Our question is simple to state: what strain along [0001] under uniaxial stress brings the band gap of AlN (P6_3/mmc) to 3.01 eV, to within 0.02 eV? Calculations with PBEsol in Quantum ESPRESSO will tell us. Before these calculations, the crystal structures had been relaxed with a different method, PBE. Runs are available at -2.4, -1.2, 0, +1.2 and +2.4 % and at no other settings.

Starting at 0 %, the calculation returns 3.19 eV.
We are above the target, so we need a second point to see the trend. At −2.4 % we get 3.36 eV.
A straight line through the last two runs reaches the target at about +2.5 %. The nearest available setting is +2.4 %, which gives 3.02 eV.
At +2.4 % we get 3.02 eV, which meets the target. The search needed three runs.